The target is a volume per atom of 20.23 Å³ for WMoSe4 (P-6m2), within 0.05 Å³. We calculate with rev-vdW-DF2 in VASP to locate the biaxial strain in the (0001) plane that gives it. Runs are available at -1, 0, +1 and +2 % and at no other setting.

We start at +1 % and obtain 20.88 Å³. With the value too high, the study turns to the side that the physics favours, because stretching a crystal usually gives it more volume. It runs 0 % and obtains 20.56 Å³.

A straight line through the last two runs reaches the target at about -1.0 %. The nearest available setting, -1 %, gives 20.24 Å³. With this the search reaches 20.23 Å³ within the tolerance and stops.